Task: among 9 crystals that contain silicon, find one whose effective hole mass is 0.579 mₑ, within 0.100 mₑ. The effective hole mass comes from PBE calculations in VASP 6.6.1, done one at a time. The crystal structures were relaxed beforehand with r2SCAN. Known values of the minimum direct gap, from earlier calculations, are listed for each candidate below.

| candidate | structure | minimum direct gap (eV) |
|---|---|---|
| Si5Sn | Imm2 | 0.6 |
| Si3Ge11 | Cm | 0.7 |
| Si7SnC8 | P3m1 | 2.5 |
| LuInSi2O7 | C2 | 3.6 |
| ZnSiN2 | R-3m | 2.8 |
| LuYSi2O7 | C2 | 4.8 |
| Zr3SiO8 | P4/mmm | 0.7 |
| Si5Ge | Imm2 | 1.0 |
| LuScSi2O7 | C2 | 4.8 |

Among crystals that contain silicon, a larger minimum direct gap mostly goes with a larger effective hole mass, according to earlier results. The search uses this as a guide. LuScSi2O7 is calculated first. The result is 2.858 mₑ. Since the value is too high, Si5Ge is chosen next for its smaller minimum direct gap, 1.0 eV. It gives 0.201 mₑ. Too low. The search moves to a larger minimum direct gap and takes Si7SnC8 (2.5 eV). Its result is 0.625 mₑ. This crystal is the one that was looked for, and the search ends after three runs.